Calculations with LDA in SIESTA are used to find which of 13 crystals that contain mercury has a formation energy of -0.3829 eV/atom, within 0.0200 eV/atom. They are made for one candidate at a time. We begin from the mean nearest-neighbour distance of the candidates, available from earlier calculations and listed below.

| candidate | structure | mean nearest-neighbour distance (Å) |
|---|---|---|
| Zn5Hg2TeS6 | R3m | 2.3702 |
| HgCdTe2 | Pmc2_1 | 2.7861 |
| InHgO | P4/mmm | 2.3740 |
| Zn4Hg2Te3Se3 | P3m1 | 2.5082 |
| CoHgPd2O4 | C2/m | 1.9214 |
| ZnCdHgTe3 | P3m1 | 2.6806 |
| HgPbS2 | R-3m | 2.7755 |
| HgCdTe2 | I-42d | 2.7891 |
| Hg5Te4S | R3m | 2.6761 |
| CuAgHgSnSe4 | Ama2 | 2.4848 |
| AlCdAgHgTe4 | I-4 | 2.6798 |
| CdHgS2 | R3m | 2.5083 |
| Hg2PbTe2Se | Imm2 | 2.7909 |

In earlier results for crystals that contain mercury, the crystals whose mean nearest-neighbour distance is larger mostly have a formation energy that is higher. This trend guides the choice.

The first candidate is AlCdAgHgTe4, whose formation energy comes out as -0.2284 eV/atom.

This is too high, so the next candidate should have a smaller mean nearest-neighbour distance: Zn4Hg2Te3Se3, with a mean nearest-neighbour distance of 2.5082 Å. It gives -0.2907 eV/atom.

To bring the value down, we move to a smaller mean nearest-neighbour distance and take InHgO, at 2.3740 Å. The calculation gives -0.3497 eV/atom.

A straight line through the last two points meets the target at a mean nearest-neighbour distance of about 2.2985 Å. The nearest candidate left, Zn5Hg2TeS6 with 2.3702 Å, gives -0.5875 eV/atom.

The search therefore finishes without finding the crystal it was meant to find. From the values obtained and the rule behind the choice of candidates, one expects that crystal to have a mean nearest-neighbour distance in the range from 2.3702 Å to 2.3740 Å. The candidates still untried all lie outside this range. The closest value seen so far is -0.3497 eV/atom, obtained for InHgO.